Which of 16 crystals that contain indium has a shear modulus of 33 GPa, within 3 GPa? The shear modulus is calculated for one candidate at a time, with MACE-MPA-0 in MACE.

Values of the volume per atom from earlier calculations are available for all candidates and are listed below.

| candidate | structure | volume per atom (Å³) |
|---|---|---|
| ScInSiSnO7 | P1 | 13.5 |
| Al4GaIn3O12 | R3 | 10.3 |
| InAgPt6 | P4/mmm | 16.3 |
| Al2In2SbP3 | Pm | 25.4 |
| AlIn4Sb5 | R3m | 34.8 |
| Y3Al4InO12 | R3 | 11.5 |
| In2AsP | P3m1 | 28.1 |
| Ga3InAs4 | Cm | 25.3 |
| AlInB2O6 | R-3 | 9.4 |
| InCo4Ni2Sb | R-3m | 12.8 |
| Mn3In2Ru3C2 | P-4m2 | 13.3 |
| AlGaIn2Se6 | R3 | 23.9 |
| Al3Ga3In2N8 | P-4 | 12.2 |
| In2CdGeP4 | I-42m | 24.9 |
| BaIn2SbP | P6_3mc | 33.0 |
| GaIn3As2N2 | P3m1 | 20.8 |

The choice is guided by earlier results for crystals that contain indium, which show that those with a larger volume per atom mostly have a lower shear modulus. The calculation for Mn3In2Ru3C2, the first candidate, yields 78 GPa. Since the value lies above the target, Al2In2SbP3 follows, with its larger volume per atom of 25.4 Å³. It yields 28 GPa. A linear estimate from the last two results suggests a volume per atom of about 24.2 Å³. The closest remaining candidate is AlGaIn2Se6, at 23.9 Å³, which yields 14 GPa. The calculation for AlGaIn2Se6 does not follow the rule of thumb, since it moved away from the target. The volume per atom alone is therefore not decisive, and the search continues. Since the value lies below the target, InAgPt6 follows, with its smaller volume per atom of 16.3 Å³. It yields 55 GPa. According to a straight line through the last two points, the target lies at a volume per atom of about 20.4 Å³. The remaining candidate closest to this is GaIn3As2N2 (20.8 Å³), giving 31 GPa. With this value the target of 33 GPa is met within the tolerance, and this crystal is taken as the one sought.